# Finding the strain along [1-100] under uniaxial stress that gives BN (wurtzite) a chosen minimum direct gap

The question is which strain along [1-100] under uniaxial stress gives BN (wurtzite) a minimum direct gap of 9.67 eV, with a tolerance of 0.02 eV. Runs with HSE06@PBE in GPAW 26.7.0 settle it. The geometries rest on LDA, with which we relax each crystal before the calculations reported here. The calculations cover only the settings -1, 0, +1 and +2 %.

We begin at 0 % and obtain 10.07 eV.

The result lies above the target. Since a single run does not show the direction, we try +2 % next and obtain 9.66 eV.

Here the result reaches the target of 9.67 eV within the tolerance, and the search ends.